The question here is what share of Rb replaced by Na brings the density of states near the Fermi level of Rb (bcc) to 0.578 states/eV per atom, to within 0.020 states/eV per atom. Calculations with PBEsol in GPAW answer it. The runs are limited to the following settings: 0, 25, 50 and 75 %.

The first calculation, at 25 %, gives 0.749 states/eV per atom.

That's too high, and one run doesn't show which way to go, so the next is at 75 %. It gives 0.584 states/eV per atom.

Good enough. The search ends here, after two runs in total.